Search among crystals of space group P-6m2 that contain arsenic for a specified elastic constant C12

The question is which of 9 crystals of space group P-6m2 that contain arsenic has an elastic constant C12 of 133.1 GPa, within 4.0 GPa. Candidates were calculated one after another with r2SCAN using the unnamed plane-wave code. The following table gives the mean nearest-neighbour distance of the candidates, taken from earlier calculations.

<table>
<tr><th>candidate</th><th>mean nearest-neighbour distance (Å)</th></tr>
<tr><td>RbPb2AsBr2</td><td>3.20</td></tr>
<tr><td>Ta2AsP</td><td>2.55</td></tr>
<tr><td>CsBa2AsBr2</td><td>3.42</td></tr>
<tr><td>RbSn2AsBr2</td><td>3.15</td></tr>
<tr><td>RbSr2AsBr2</td><td>3.25</td></tr>
<tr><td>Mo2BAs</td><td>2.35</td></tr>
<tr><td>Mo2SbAs</td><td>2.60</td></tr>
<tr><td>Nb2AsP</td><td>2.57</td></tr>
<tr><td>RbGe2AsBr2</td><td>3.00</td></tr>
</table>

Earlier results for crystals of space group P-6m2 that contain arsenic show that those with a larger mean nearest-neighbour distance mostly have a lower elastic constant C12. This relation was used to guide the choice of candidates. The calculation for Nb2AsP, taken first, gave 103.2 GPa. This result is too low, so a candidate with a smaller mean nearest-neighbour distance was taken next: Mo2BAs, with a mean nearest-neighbour distance of 2.35 Å. It gave 134.9 GPa. With this, the sought crystal was found after two runs in total.